### Finding the pressure at which KLaZrTiO6 (P2/m) reaches a wanted mean nearest-neighbour distance

This search targets a mean nearest-neighbour distance of 2.1080 Å (within 0.0010 Å) for KLaZrTiO6 (P2/m), varying the pressure. All runs use PET-OMat-S in UPET. Runs can be performed at 0, 1.5, 3, 4.5 and 6 GPa, but not at any intermediate setting.

A first run at 3 GPa gives 2.1211 Å. The value we have is too high, and pressure usually brings the atoms closer together. This places the next run at 4.5 GPa, which returns 2.1144 Å.

Fitting a straight line to the last two runs gives about 5.9 GPa. Running at 6 GPa, the nearest setting, yields 2.1081 Å. The result falls within the tolerance, and no further runs are needed.